### Which of the sheets that contain zirconium has the wanted energy above the bulk

We look among 9 sheets that contain zirconium for one with an energy above the bulk of 0.501 J/m², within 0.006 J/m². The energy above the bulk is calculated with PBE+D3(BJ) in GPAW, one candidate after another. As a starting point, earlier calculations supply the mean nearest-neighbour distance of each candidate, summarised below.

```
candidate	form	mean nearest-neighbour distance (Å)
ZrTiTe2Se2	2 layers	2.651
ZrTiSeS5	2 layers	2.343
ZrHfSe6	2 layers	2.575
ZrHf2TaSe8	single layer	2.640
ZrHfP2Cl2	single layer	2.565
Zr2HfTiS8	single layer	2.426
ZrMoTe2Se2	single layer	2.657
ZrSeS	5 layers	2.596
ZrBrN	single layer	2.387
```

For sheets that contain zirconium, earlier results indicate that the energy above the bulk is mostly higher where the mean nearest-neighbour distance is larger. The choice of candidates follows this trend.

We begin with ZrTiTe2Se2, whose energy above the bulk comes out at 0.554 J/m². Too high. Following the rule of thumb, we move to a smaller mean nearest-neighbour distance and calculate ZrSeS (2.596 Å), which gives 0.470 J/m². A linear estimate based on the last two points places the target at a mean nearest-neighbour distance of roughly 2.616 Å. We therefore calculate ZrHf2TaSe8, whose mean nearest-neighbour distance of 2.640 Å is closest, and obtain 0.483 J/m². At this point the search has come up empty. Read through the rule that steered the search, the results so far suggest that the crystal we want should have a mean nearest-neighbour distance between 2.640 Å and 2.651 Å. None of the candidates we have not yet tried has a value in that window. Of all the crystals computed, ZrHf2TaSe8 came closest, at 0.483 J/m².